Among 10 crystals that contain antimony, which one has a Young's modulus of 25 GPa, within 4 GPa? PET-MAD-S 1.6 calculations in UPET 0.3.1 are run for one candidate at a time. Known mean nearest-neighbour distance, taken from earlier calculations, per candidate:

| candidate | structure | mean nearest-neighbour distance (Å) |
|---|---|---|
| LuAgSb4O12 | P-1 | 1.9728 |
| Al2In2Sb2AsP | Pm | 2.5596 |
| In5BiSb3P | R3m | 2.7567 |
| GaBSbN | P3m1 | 1.8506 |
| AlGa4Sb3As2 | R3m | 2.5400 |
| AlGa5SbP5 | Cm | 2.3793 |
| Al5Sb2As3 | Imm2 | 2.5056 |
| Al3In3Sb4As2 | P3m1 | 2.6176 |
| Sn2SbI | P4/mmm | 3.1836 |
| Na2AgSb | Cmcm | 2.9414 |

For crystals that contain antimony, earlier results indicate that the Young's modulus is mostly lower where the mean nearest-neighbour distance is larger. The search uses this to decide which candidate to try.

1. First candidate: In5BiSb3P, with 55 GPa.
2. Above the target. A larger mean nearest-neighbour distance is needed, so Sn2SbI comes next, with 3.1836 Å. Its result is 27 GPa.

This is the one that was looked for, with the target of 25 GPa met.